The lattice parameter c of BiSCl (Pnma) should come to 11.63 Å, within 0.09 Å. The share of S replaced by Se that achieves this is sought with PBE+D3(BJ) in Quantum ESPRESSO. Runs are possible only at 0, 25, 50, 75 and 100 %.

The first run, at 75 %, gives 11.26 Å. That is too low. One run cannot show which way to go, so a second one follows at 50 %. It gives 10.50 Å. The last step went the wrong way. Next comes 100 %, on the other side. It gives 11.63 Å. Here the search ends, since the result is within the tolerance.